Among 9 crystals that contain lead, the aim is to find a crystal with a density of states near the Fermi level of 0.4 states/eV per atom, within 0.1 states/eV per atom. The calculations use PBEsol in VASP 6.6.1 and treat one candidate at a time. Before these calculations, the structures were relaxed with PBE. For every candidate, the mean atomic mass is known in advance. The values are as follows.

\begin{tabular}{lrr}
\hline
candidate & structure & mean atomic mass (u) \\
\hline
Si5Pb3 & R3m & 95 \\
K2Pb2CS & P3m1 & 89 \\
Au4GePbP4 & Amm2 & 119 \\
Pt6PbSb & P4/mmm & 187 \\
CoAuPb4 & I422 & 181 \\
SiSnPb & Cm & 118 \\
SiGePbC & R3m & 80 \\
Cd2CuAuPb2 & F222 & 150 \\
CaFe2PbO6 & P4/mmm & 45 \\
\hline
\end{tabular}

Earlier results for crystals that contain lead show that those with a higher mean atomic mass mostly have a higher density of states near the Fermi level. This guides the choice of the next candidate.

The search starts with Si5Pb3, which gives a density of states near the Fermi level of 0.1 states/eV per atom.

This is too low, so a crystal with a higher mean atomic mass is next: Cd2CuAuPb2, whose mean atomic mass is 150 u. It gives 0.4 states/eV per atom.

The search ends here, as this crystal is the one that was looked for.